## Share of Sc replaced by Ga as a handle on the formation energy of Sc3AlO6 (R3)

At which share of Sc replaced by Ga does the formation energy of Sc3AlO6 (R3) come to -2.64 eV/atom, within 0.08 eV/atom? Calculations with PBE in ABINIT answer this. Keep in mind that calculations are possible at 0, 33.3, 66.7 and 100 % only.

Starting at 66.7 %, the result is -2.48 eV/atom. At this point the result is too high, but one run cannot show the direction. A second run at 0 % yields -3.33 eV/atom. The target lies between the results at 0 % and 66.7 %, so the next run is at 33.3 %, between the two. It gives -2.90 eV/atom. Since -2.64 eV/atom lies between the results for the adjacent settings 33.3 % and 66.7 %, and neither is within the tolerance, no available setting fits. The best we can report is 66.7 %, giving -2.48 eV/atom. Linear interpolation between the two suggests about 54 %.